The biaxial strain in the (0001) plane that gives VInO3 (R32) a chosen mean nearest-neighbour distance

The task is to find a biaxial strain in the (0001) plane for VInO3 (R32). At that biaxial strain in the (0001) plane, the mean nearest-neighbour distance should be 2.1092 Å, within 0.0020 Å. Calculations with MACE-MPA-0 in MACE answer this. The settings at which a calculation may be performed are restricted to 0, +1.2, +2.4 and +3.6 %.

The search begins at +1.2 %. There the value is 2.0894 Å. So far the result was too low. It is known that stretching a crystal usually moves its atoms apart. That pointed to +3.6 % as the next setting. The run gave 2.1103 Å.

This meets the target. The setting is +3.6 %, and the value is 2.1103 Å. For exactly 2.1092 Å, interpolation between the runs gives about +3.47 %.